Here the task is to tune the share of Zn replaced by Mg until the density of Zn4Cd4Te5Se3 (Pm) is 5.4 g/cm³, within 0.1 g/cm³. The runs are done with PET-OMat-S in UPET. You can only run the calculation at the following settings: 0, 25, 50, 75 and 100 %.

The first run, at 25 %, gives 5.2 g/cm³. That is too low. One run does not show which way to go, so the second run is at 50 %. It gives 4.9 g/cm³. Drawing a straight line through the last two results, we expect the target at about 8 %. We run at the closest available setting, 0 %, and get 5.4 g/cm³. This is within the tolerance, so the search ends here.